### Step by step: choosing the share of P replaced by As for a wanted lattice parameter b in Al2GaP3 (Imm2)

Using PBE in the unnamed plane-wave code, we will search for the share of P replaced by As at which the lattice parameter b of Al2GaP3 (Imm2) comes to 12.01 Å, allowing a deviation of 0.02 Å. Before you choose, check which settings are available. The calculations exist only for 0, 33.3, 66.7 and 100 %.

Starting at 33.3 %, the result is 11.84 Å.
That is too low. With only one run, we do not yet know which way to go, so a second run is made at 66.7 %. It gives 12.00 Å.
That is within the tolerance of the target, so the search is finished.